This section determines, by rev-vdW-DF2 calculations in VASP, the share of S replaced by Se for which the density of HgS (Pnma) is 7.98 g/cm³, within 0.04 g/cm³. The setting can take only the values 0, 25, 50, 75 and 100 %, and no others are available for calculation.

The initial run is made at 100 % and gives 8.54 g/cm³. At the limit of the range the value obtained was higher than required. The search therefore moves inward to 50 %, for which the calculation gives 8.16 g/cm³.

A straight line through the last two runs reaches the target at about 26 %. The nearest available setting, 25 %, gives 7.96 g/cm³. As this is within the tolerance of the target value, no further runs were made. The search required three runs.